Among 13 films with (100) faces, one with an electron affinity of 5.535 eV, within 0.100 eV, was sought. Candidates were calculated one after another with PBEsol in Quantum ESPRESSO 7.5.

For reference, the candidates' band gaps from earlier calculations were as follows.

| candidate | crystal structure | film | band gap (eV) |
|---|---|---|---|
| Zn2TeSe(100) | Pmn2_1 | 8.3 Å | 2.1 |
| Mg4ZnO5(100) | C2/m | 12.9 Å | 0.3 |
| ZnGeN2(100) | Pna2_1 | 13.6 Å | 1.1 |
| NaN3(100) | C2/m | 14.8 Å | 4.1 |
| HfO2(100) | P4_2/nmc | 16.0 Å | 3.7 |
| ZnCd2SeS2(100) | Imm2 | 8.1 Å | 1.7 |
| MgSiO3(100) | C2/m | 18.5 Å | 4.5 |
| GaIn2As2N(100) | Imm2 | 3.8 Å | 1.5 |
| AlIn2Cu3O6(100) | C2/m | 21.1 Å | 0.2 |
| BaHCl(100) | P4/nmm | 4.3 Å | 3.8 |
| GaTlSe2(100) | I4/mcm | 4.0 Å | 0.9 |
| Al2InAsP2(100) | Imm2 | 4.0 Å | 1.9 |
| Rb2CdCl4(100) | I4/mmm | 5.2 Å | 3.5 |

Earlier results for films with (100) faces showed that those with a larger band gap mostly had a smaller electron affinity. This trend guided the choice of candidates.

The first calculation, for GaIn2As2N(100), returned 3.856 eV. Below target, so the search moved to a smaller band gap: AlIn2Cu3O6(100) (0.2 eV) gave 5.497 eV. The match was found here, after two runs.